The task is to find, among 9 crystals of space group Cmmm, one with a density of 6.873 g/cm³, give or take 0.300 g/cm³. Each candidate is calculated in turn with PBEsol+D4 in GPAW.

Before any calculation, the mean atomic mass of every candidate is at hand:

```
candidate  mean atomic mass (u)
CuPd                      84.98
Ge                        72.63
TiSi                      37.98
TiW                      115.85
WMo                      139.90
NbW                      138.37
TiNb                      70.39
NbRu                      96.99
TaW                      182.39
```

Among crystals of space group Cmmm, a higher mean atomic mass usually goes with a higher density. The search uses this as a guide.

Starting with TiSi, we get 4.537 g/cm³. The result falls short. We turn to a crystal with a higher mean atomic mass: TiNb, at 70.39 u. Its result is 6.990 g/cm³. This crystal is the one the search was looking for.